One candidate at a time, PBE0@PBE calculations in GPAW 26.7.0 are used to find which of 13 films with (001) faces reaches an ionisation energy of 5.3 eV, to within 0.1 eV. The calculations used structures previously relaxed with PBE. For reference, the band gap of each candidate, known from previous calculations, is tabulated here.

```json
[
  {"candidate": "Ta3N5(001)", "crystal structure": "Cmcm", "film": "10.3 Å", "band gap (eV)": 3.03},
  {"candidate": "BiS2(001)", "crystal structure": "C2/m", "film": "22.0 Å", "band gap (eV)": 2.47},
  {"candidate": "KF(001)", "crystal structure": "rock salt", "film": "8.1 Å", "band gap (eV)": 7.75},
  {"candidate": "PbS(001)", "crystal structure": "rock salt", "film": "6.0 Å", "band gap (eV)": 2.94},
  {"candidate": "SiGe6(001)", "crystal structure": "C2/m", "film": "9.2 Å, H-capped", "band gap (eV)": 2.01},
  {"candidate": "CdSe2(001)", "crystal structure": "Pa-3", "film": "13.5 Å", "band gap (eV)": 2.08},
  {"candidate": "K3BrCl2(001)", "crystal structure": "Immm", "film": "13.8 Å", "band gap (eV)": 6.18},
  {"candidate": "SnF2(001)", "crystal structure": "P4_12_12", "film": "10.7 Å", "band gap (eV)": 5.09},
  {"candidate": "SiO2(001)", "crystal structure": "P4_12_12", "film": "7.1 Å", "band gap (eV)": 6.22},
  {"candidate": "BaSrS2(001)", "crystal structure": "–", "film": "12 Å, Ba at the surface", "band gap (eV)": 3.92},
  {"candidate": "Si(001)", "crystal structure": "Cmcm", "film": "6.4 Å, H-capped", "band gap (eV)": 2.02},
  {"candidate": "Na3PSe4(001)", "crystal structure": "P-42_1c", "film": "11.2 Å", "band gap (eV)": 3.21},
  {"candidate": "TaNO(001)", "crystal structure": "P2_1/c", "film": "7.7 Å", "band gap (eV)": 3.86}
]
```

For films with (001) faces, a larger band gap has mostly been found together with a higher ionisation energy in earlier results. The next candidate was selected on this basis. For CdSe2(001), taken first, the ionisation energy is found to be 5.8 eV. The value exceeds the target. A smaller band gap is chosen, that of SiGe6(001) (2.01 eV), giving 5.1 eV. Below target, hence a candidate with a larger band gap: Si(001) (band gap 2.02 eV) gives 5.2 eV. This matches the target within the tolerance, and the search ends with this crystal.